### Which pressure gives HfO2 (P2_1/c) the lattice parameter a we want

At what pressure does the lattice parameter a of HfO2 (P2_1/c) come to 5.148 Å (within 0.008 Å)? To find out, we ran SevenNet-l3i5 calculations in SevenNet. Only a fixed set of settings is available for runs, namely 0, 3, 6 and 12 GPa.

The first run, at 12 GPa, gives 4.985 Å. We know that pressure usually shortens the lattice parameters. With the current value too low, that points toward 3 GPa, which comes out at 5.109 Å. The last two runs, joined by a straight line, point to about 0.2 GPa. So we take 0 GPa, the closest available setting, which gives 5.146 Å. With 5.146 Å at 0 GPa, we are within range of 5.148 Å. The search needed three runs.